Which of the films that contain molybdenum has the surface energy we want

To find, among 10 films that contain molybdenum, the one with a surface energy of 2.5 J/m², within 0.1 J/m², I calculated the candidates one by one using PBEsol in Quantum ESPRESSO. From earlier calculations, the mean nearest-neighbour distance of each candidate is already known, as the table below shows.

```
candidate	crystal structure	film	mean nearest-neighbour distance (Å)
InMo3Se3(0001)	P6_3/m	6.7 Å	2.630
W3Mo2(110)	C2/m	8.4 Å	2.588
Ta2WMo2(010)	Fmmm	6.8 Å	2.700
TiMo3CN(010)	Imm2	4.2 Å	2.083
Nb2Mo3(110)	I4/mmm	6.7 Å	2.669
TaNbW2Mo2(010)	Amm2	4.5 Å	2.599
Ta2W2Mo(010)	Cm	9.0 Å	2.681
HfMoO5(010)	Cm	5.7 Å	1.822
WMoN2(100)	Imm2	4.3 Å	2.075
TiMo2(010)	P2_1/m	11.0 Å	2.618
```

Since earlier results for films that contain molybdenum show that a larger mean nearest-neighbour distance mostly comes with a higher surface energy, I let this guide the choice.

1. The first candidate was HfMoO5(010), with a surface energy of 0.4 J/m².
2. Being too low, the result pointed to a crystal with a larger mean nearest-neighbour distance. That was W3Mo2(110), at 2.588 Å, with a result of 3.6 J/m².
3. That is too high, so next I took a crystal with a smaller mean nearest-neighbour distance: TiMo3CN(010), whose mean nearest-neighbour distance is 2.083 Å. It gave 2.2 J/m².

The short answer is that we did not find it. Everything we have computed points to a mean nearest-neighbour distance between 2.083 Å and 2.588 Å, and the rule guiding the search says the same, yet no remaining candidate sits in that interval. Across all three runs, the result that came closest was that of TiMo3CN(010), with 2.2 J/m².